To find which of 13 crystals that contain niobium reaches a density of states near the Fermi level of 0.63 states/eV per atom within 0.04 states/eV per atom, the density of states near the Fermi level is calculated for one candidate after another with PBEsol in the unnamed plane-wave code.

Candidates and their volume per atom, from prior calculations:

| candidate | structure | volume per atom (Å³) |
|---|---|---|
| Nb7W | I4/mmm | 17.23 |
| NbGe2 | I4/mmm | 15.97 |
| NbSi2 | Cmcm | 14.76 |
| NbPt3 | Cu3Au type | 15.42 |
| TaNbMoP3 | P-6 | 15.04 |
| NbMo2 | I4/mmm | 16.00 |
| TaNbCN | Pmm2 | 10.95 |
| NbW | CsCl type | 16.47 |
| NbW3 | Cu3Au type | 16.48 |
| Ti2NbMoSi4 | Pmm2 | 14.86 |
| Hf2NbN3 | P-3m1 | 11.11 |
| Ti3NbN4 | Pmmm | 9.62 |
| HfNbMo2 | P2/m | 16.97 |

The choice follows a trend seen in earlier results for crystals that contain niobium: where the volume per atom is larger, the density of states near the Fermi level is mostly higher.

Starting with NbW3 gives a density of states near the Fermi level of 1.42 states/eV per atom. The value is above the target, so Hf2NbN3 comes next. Its volume per atom, 11.11 Å³, is smaller, and its result is 0.33 states/eV per atom. This is too low, so the next candidate has a larger volume per atom: NbSi2, with 14.76 Å³. It gives 0.42 states/eV per atom. To bring the value up, NbMo2 is taken next, with a larger volume per atom of 16.00 Å³. It gives 0.50 states/eV per atom. The value is below the target, so NbW comes next. Its volume per atom, 16.47 Å³, is larger, and its result is 0.57 states/eV per atom. After five runs, no match was found. The results so far and the rule that guided the search place the wanted volume per atom between 16.47 Å³ and 16.48 Å³, and no untried candidate falls in that range. The closest result was that of NbW, at 0.57 states/eV per atom.